This entry documents a search for the strain along [010] under uniaxial stress at which TiO2 (Pbca) attains a uniaxial stress of 7.9 GPa (tolerance 0.7 GPa), using rigid-ion Morse in LAMMPS. The search is restricted to the computed settings, namely -3, -1.5, +1.5 and +3 %.

At +1.5 %, the initial calculation yields 3.8 GPa. As more stretching needs more tensile stress, and the value obtained so far was too low, the search continued with +3 %. The result was 7.6 GPa. The search therefore ends, having required two runs in total.